Which biaxial strain in the (10-10) plane brings the density of Li2TaNbO6 (R-3) to 5.83 g/cm³, give or take 0.02 g/cm³? The calculations below, done with MACE-MPA-0 in MACE, settle it. The available runs are at -2, -1, 0, +1 and +2 %, and computing at any other setting was not possible.

The first run, at 0 %, gives 5.78 g/cm³. The value so far is too low. Since stretching a crystal usually lowers its density, the next setting to try is -1 %, which gave 5.86 g/cm³. In the end no available setting works. The target, 5.83 g/cm³, lies between the results of the neighbouring settings -1 % and 0 %, and both fall outside the tolerance. -1 % is closest, at 5.86 g/cm³, and a straight-line estimate between the two puts the target near -0.6 %.